The question was what pressure brings the minimum optical phonon frequency of Li3P (P6_3/mmc) to 136.4 cm⁻¹, give or take 0.5 cm⁻¹. I searched for the answer with PBEsol in GPAW. The settings available to me are 0, 3, 6, 9 and 12 GPa, and nothing in between.

I started at 0 GPa and got 127.4 cm⁻¹.

The value from my first run was too low, and that run had used the last setting available in that direction. That left one side only, so I tried 3 GPa and got 131.6 cm⁻¹.

Following a straight line through the last two results, I expected the target near 6.4 GPa. So I tried 6 GPa, the nearest setting, and got 134.3 cm⁻¹.

A linear estimate from the two latest runs gives about 8.3 GPa. The nearest available setting is 9 GPa, and there the result was 136.1 cm⁻¹.

This meets the target of 136.4 cm⁻¹ within the tolerance, and I ended the search after four runs.